Crystals that contain rubidium: search by elastic constant C12

This page follows a search among 12 crystals that contain rubidium for an elastic constant C12 of 29 GPa, within 2 GPa. Each candidate gets its own PBEsol calculation in Quantum ESPRESSO.

Previous calculations supply the volume per atom for all candidates. We list them here.

```
candidate,structure,volume per atom (Å³)
CsRbICl,P4mm,46.5
RbC8,P6/mmm,13.2
RbCuF3,cubic perovskite,13.3
RbZnF3,cubic perovskite,13.8
RbSr2AsI2,P-6m2,38.0
RbLaS2,R-3m,29.7
RbO2,I4/mmm,18.8
Rb3TaO8,I-42m,16.5
RbF,rock salt,22.1
RbMgF3,cubic perovskite,13.4
RbYS2,R-3m,26.4
RbYO2,R-3m,16.7
```

Earlier results for crystals that contain rubidium show that those with a larger volume per atom mostly have a lower elastic constant C12. We use this to guide the choice. First comes RbSr2AsI2, with a result of 18 GPa. We need a higher result, so we take RbLaS2, with a smaller volume per atom of 29.7 Å³. The calculation gives 25 GPa. Fitting a straight line to the last two results gives about 25.0 Å³ for the volume per atom. The closest candidate left is RbYS2 (26.4 Å³), which yields 25 GPa. The value falls short, and RbF (volume per atom 22.1 Å³, which is smaller) comes next, giving 14 GPa. For RbF, the value goes the wrong way, which shows that the volume per atom is not all that counts. We need a higher result, so we take RbZnF3, with a smaller volume per atom of 13.8 Å³. The calculation gives 55 GPa. From the last two points, a straight line gave about 19.1 Å³ for the volume per atom at the target. RbO2, with 18.8 Å³, was nearest among those left and gave 28 GPa. This is the crystal we look for, and no further candidates are needed.